# Finding the pressure at which CoRuSi2 (P4/mmm) reaches a target mean nearest-neighbour distance

This search varies the pressure for CoRuSi2 (P4/mmm) until its mean nearest-neighbour distance comes within 0.002 Å of 2.449 Å. Each run uses PW91 in SIESTA 5.4.2. Runs are possible only at 0, 3, 6, 9 and 12 GPa.

We start at 6 GPa and get 2.445 Å. With the value too low, the search turns to 0 GPa, because pressure usually brings the atoms closer together. The run gives 2.466 Å.

The target falls between the values at 0 GPa and 6 GPa. A run at 3 GPa, which lies between them, gives 2.456 Å. The target, 2.449 Å, falls between two neighbouring settings, 3 GPa and 6 GPa. Neither result lies within the tolerance, so no setting fits. 6 GPa comes nearest with 2.445 Å. By linear interpolation, the target corresponds to about 4.9 GPa.